# Which of the crystals that contain niobium has the wanted band gap

Candidates are 11 crystals that contain niobium. Want band gap at 1.60 eV, within 0.10 eV. WC in GPAW, one at a time. Relaxation was done separately, with PBE. Candidates and their mean atomic mass, known in advance:

<table>
<tr><th>candidate</th><th>structure</th><th>mean atomic mass (u)</th></tr>
<tr><td>Nb2PbO6</td><td>R3</td><td>54</td></tr>
<tr><td>NbMo2N3</td><td>Immm</td><td>54</td></tr>
<tr><td>Nb4As3P</td><td>C2</td><td>78</td></tr>
<tr><td>NaNbO3</td><td>P4/mbm</td><td>33</td></tr>
<tr><td>NbMoN2</td><td>P-6m2</td><td>54</td></tr>
<tr><td>Li2NbSbO6</td><td>R3</td><td>32</td></tr>
<tr><td>RbLiNb2O6</td><td>R3</td><td>37</td></tr>
<tr><td>Li2NbAsO6</td><td>R3</td><td>28</td></tr>
<tr><td>Y3NbO7</td><td>Cmmm</td><td>43</td></tr>
<tr><td>NaLiTaNbS6</td><td>R3</td><td>50</td></tr>
<tr><td>KLiNb2O6</td><td>R32</td><td>33</td></tr>
</table>

We pick using a trend seen before in crystals that contain niobium. Those with a higher mean atomic mass mostly have a smaller band gap. The trend is not assumed beyond crystals that contain niobium.

First calculation, NbMoN2: 0.00 eV. Too low a result points to a lower mean atomic mass, and NaNbO3, at 33 u, is calculated next, yielding 1.60 eV. That matches the target of 1.60 eV. This is the crystal we looked for.